This search looks for the pressure that gives Bi2O3 (P-3m1) a volume per atom of 14.852 Å³, with a tolerance of 0.030 Å³. All runs use PET-OMAD-S in UPET. Runs are available only at 0, 1.5, 3 and 4.5 GPa.

At 0 GPa, the first result is 15.147 Å³. So far the value was too high. The next setting, 3 GPa, lies on the side indicated by the fact that pressure lowers the volume per atom. Its result was 14.790 Å³.

A setting between 0 GPa and 3 GPa, 1.5 GPa, is tried next because the target lies there. It gives 14.963 Å³. Settings 1.5 GPa and 3 GPa are next to each other and their results enclose the target of 14.852 Å³. Neither is close enough. The closer of the two is 3 GPa, at 14.790 Å³. On a straight line between them, the target lies near 2.5 GPa.